The share of Ca replaced by Ba at which the mean nearest-neighbour distance of CaBiS2F (single layer) reaches 2.5128 Å, within 0.0020 Å, is determined from PET-OMat-S+D3(BJ) calculations performed with UPET. Runs could be performed at 0, 25, 50, 75 and 100 % only.

The search is started at 50 %, where 2.5299 Å is obtained. As this value lies above the target and the direction of change is not yet known, a second run is performed at 75 %, giving 2.5467 Å.

From a straight line through the two most recent results, the target is expected at about 25 %. At 25 %, the nearest available setting, 2.5117 Å is obtained. With this value, the target of 2.5128 Å is reached within the tolerance after three runs, and the search was stopped.

The calculations described above are collected below, ordered as they were performed.

```
share replaced (%),mean nearest-neighbour distance (Å)
50,2.5299
75,2.5467
25,2.5117
```